Searching among crystals of space group P-6m2 for a target effective electron mass

This part of the report searches 10 crystals of space group P-6m2 for one with an effective electron mass of 0.261 mₑ, within 0.020 mₑ, and the effective electron mass of each candidate is calculated in turn with PBEsol in VASP 6.6.1.

The following table summarises the minimum direct gap of each candidate as known from earlier calculations.

| candidate | minimum direct gap (eV) |
|---|---|
| CsZnAs | 0.43 |
| CsZnP | 0.85 |
| Sc5GaN6 | 1.51 |
| Na2Be2SbAs | 0.91 |
| Tl3IBr2 | 1.61 |
| SiGeO4 | 4.17 |
| Cs6CuAuO2 | 1.49 |
| Al2CuAgO4 | 2.03 |
| CsZnSb | 0.54 |
| CaZnO2 | 1.17 |

The choice of candidates was guided by earlier results for crystals of space group P-6m2, which show that those with a larger minimum direct gap mostly have a larger effective electron mass as well. The search begins with Sc5GaN6, for which the calculation gives 0.508 mₑ. Because the last result is too high, CsZnAs was taken next, as its minimum direct gap of 0.43 eV is smaller, and the calculation gives 0.050 mₑ. Drawing a straight line through the last two results, the target would be reached at a minimum direct gap of about 0.93 eV, so the nearest remaining candidate, Na2Be2SbAs (0.91 eV), was calculated next and gives 0.454 mₑ. From a linear estimate based on the last two results, the target lies at a minimum direct gap of about 0.68 eV. I therefore chose CsZnSb, the nearest remaining candidate with 0.54 eV, which gives 0.050 mₑ. According to a straight line through the last two results, a minimum direct gap of about 0.73 eV should meet the target. The closest of the remaining crystals is CsZnP, with 0.85 eV, which gives 0.170 mₑ. Over five runs, no crystal with the desired properties turned up. According to the guiding rule and the values computed along the way, the minimum direct gap of the wanted crystal ought to lie between 0.85 eV and 0.91 eV, but none of the remaining candidates does. The nearest value we reached was CsZnP's, at 0.170 mₑ.